The task is to find the pressure that puts the band gap of ScInSi2O7 (C2) at 3.84 eV, with a tolerance of 0.02 eV. We calculate with optB88-vdW, using VASP 6.6.1. All structures were first relaxed with PBEsol. The calculations here then started from them. The available settings are 0, 3, 6 and 12 GPa. There are no runs at any other setting.

At 0 GPa, the result is 3.66 eV.

Too low at an extreme setting means the search can only move one way. The next run uses 6 GPa and returns 3.85 eV.

That is within the tolerance, so the search stops here.